## Screening crystals that contain indium for a given minimum direct gap

I went looking among 8 crystals that contain indium for one with a minimum direct gap of 5.625 eV (tolerance 0.200 eV), running VASP with evGW0@PBEsol on one candidate after another. The crystal structures I started from were relaxed with HSE06.

These are the candidates, each with its known mean atomic mass:

\begin{tabular}{lrr}
\hline
candidate & structure & mean atomic mass (u) \\
\hline
Na2InH4BrO4 & P4/nmm & 25.73 \\
InAgO2 & P6\_3/mmc & 63.67 \\
In2CdSiO6 & R-3 & 46.61 \\
Na2InH4ClO4 & P4/nmm & 22.02 \\
LaInAu2O4 & C2/m & 88.96 \\
AlInAs2 & P3m1 & 72.91 \\
Na2InH4IO4 & P4/nmm & 29.64 \\
Na2InH4O4F & P4/nmm & 20.65 \\
\hline
\end{tabular}

Among crystals that contain indium, a higher mean atomic mass has mostly gone with a smaller minimum direct gap in earlier results. I let that steer which candidate to try.

1. I began with AlInAs2 and found a minimum direct gap of 1.102 eV.
2. Too low. Next I took Na2InH4O4F, whose mean atomic mass is lower (20.65 u), and got 6.604 eV.
3. Joining the last two results with a straight line, I expected the target at a mean atomic mass of roughly 29.95 u. So I took Na2InH4IO4 (29.64 u) and got 5.659 eV.

So this is the crystal I was looking for, and I stopped after three runs.